This search seeks the biaxial strain in the (0001) plane for which GaSe (R3m) has a band gap of 1.15 eV, with a tolerance of 0.04 eV. Each run is a PBE+D3(BJ) calculation performed in VASP. Calculations are available only at the following settings: -2, -1, 0, +1 and +2 %.

Starting at 0 %, one obtains 0.78 eV.

The value is too low. Since one run alone does not indicate the direction, a further calculation is performed at +1 %. It yields 0.54 eV.

According to a linear estimate based on the last two runs, the target should be met at about −1.5 %. At −2 %, the nearest setting that can be used, the result is 1.17 eV.

With this result inside the tolerance, the search is complete after three runs.